The aim of this part of the work was to locate the strain along [001] under uniaxial stress for which the uniaxial stress of CaS (rock salt) equals 2.40 GPa within a tolerance of 0.30 GPa. The calculations were carried out with PBE+D4 in VASP 6.6.1. Since runs are possible only at -2, -1, +1 and +2 %, the answer is restricted to these values.

The first calculation, at -1 %, gives -1.39 GPa. It is known that more stretching needs more tensile stress. As the current result was too low, this pointed to +1 % as the next setting, and the run there gave 1.23 GPa. Drawing a straight line through the last two points suggests that the target is reached at roughly +1.9 %. At the nearest available setting, +2 %, the calculation yields 2.32 GPa. This value lies within the tolerance, so the search was complete after three runs.